**A crystal with a specified Debye temperature from among crystals that contain indium**

The aim was to identify, among 10 crystals that contain indium, a crystal whose Debye temperature is 248.77 K to within 10.00 K, with each candidate calculated in turn by MACE-MPA-0 in MACE 0.3.16. For each candidate, the table below gives the mean nearest-neighbour distance obtained in earlier calculations.

```
candidate           mean nearest-neighbour distance (Å)
AlGaIn2O6 (Imm2)                                   1.88
Ga4In4As5P3 (P3m1)                                 2.51
LiInS2 (P3m1)                                      2.43
ScInB2O6 (R32)                                     1.54
YScIn2N4 (C2/m)                                    2.31
In2CdTe4 (I-4)                                     2.85
GaIn3Cd2O8 (R-3m)                                  2.13
In2Ag8AuSb (Amm2)                                  2.93
Ga2InB2P5 (I-4m2)                                  2.20
AlInAg2Se4 (Ama2)                                  2.49
```

The choice among the candidates is guided by earlier results for crystals that contain indium, in which a larger mean nearest-neighbour distance mostly came with a lower Debye temperature.

Calculated first, GaIn3Cd2O8 has a Debye temperature of 369.83 K. The value lies above the target, and the next candidate, AlInAg2Se4, has a larger mean nearest-neighbour distance of 2.49 Å. It yields 167.99 K. On a linear estimate from the two most recent results, the target corresponds to a mean nearest-neighbour distance near 2.35 Å. The closest remaining candidate is YScIn2N4, at 2.31 Å. Its result is 477.74 K. A linear estimate from the last two results places the target near a mean nearest-neighbour distance of 2.44 Å. The closest remaining candidate is LiInS2, with 2.43 Å. It gives 248.65 K. This crystal is therefore the one that was looked for, and the search ends after four runs.